Screening crystals of space group Cm for a target band gap

Task: find which of 9 crystals of space group Cm has a band gap of 0.65 eV, within 0.04 eV. The band gap is calculated for one candidate at a time, with revPBE in GPAW 26.7.0. The input structures had already been relaxed using PBE. Known mean atomic mass for all candidates:

```
candidate      mean atomic mass (u)
Ge2Bi2Te5                       133
K8Ag2Au2Bi3Sb                   104
LaYTa2S8                         71
ZnCdSn4O6                        62
GaIn3N4                          59
TaNb5W6                         146
Al2GaP3                          36
Sc2In3BN6                        44
Sc2Sn2Te5                       107
```

Guide for the choice: among crystals of space group Cm, a higher mean atomic mass has mostly come with a smaller band gap in earlier results.

1. Start: ZnCdSn4O6, with a band gap of 1.02 eV.
2. Too high. Next is a crystal with a higher mean atomic mass: K8Ag2Au2Bi3Sb, at 104 u. It gives 0.85 eV.
3. Above target. Next candidate: Sc2Sn2Te5, whose mean atomic mass is higher at 107 u. Result: 0.66 eV.

This crystal fits the target 0.65 eV. The search ends here, after three runs.